Finding the share of Cd replaced by Zn that gives CdHgTeS (R3m) a target lattice parameter a

I want the share of Cd replaced by Zn at which the lattice parameter a of CdHgTeS (R3m) reaches 4.2909 Å, within 0.0070 Å. I calculate it with PBEsol in VASP. Runs are possible at 0, 33.3, 66.7 and 100 % only.

First run, at 33.3 %: 4.3346 Å. The result is too high. With only one point I do not know which way to move, so I run 100 %: 4.2340 Å. A straight line through the last two runs reaches the target at about 62 %. The nearest setting available is 66.7 %, which gives 4.2865 Å. That is within the tolerance, so I stop here.

For reference, I list the runs above in chronological order.

| share replaced (%) | a (Å) |
|---|---|
| 33.3 | 4.3346 |
| 100 | 4.2340 |
| 66.7 | 4.2865 |